What we set out to find was the strain along [100] under uniaxial stress that brought the mean nearest-neighbour distance of WMo2Si6 (C222) to 2.551 Å within 0.001 Å, using PBEsol calculations in the unnamed plane-wave code. Only the settings -2, -1, 0, +1 and +2 % are admissible for the calculations.

We opened with a run at +2 %. It returned 2.543 Å. That first run, at the outermost setting, gave a value that was too low. Nothing lay past it, so we went the other way to +1 %, and the result was 2.547 Å. Joining the last two results with a straight line pointed to about 0.0 % for the target. The run at 0 %, the nearest available setting, gave 2.551 Å. That was within the tolerance, so we stopped there.

To keep track, we put all of those runs into one table, in the order we ran them.

```
strain (%),mean nearest-neighbour distance (Å)
2,2.543
1,2.547
0,2.551
```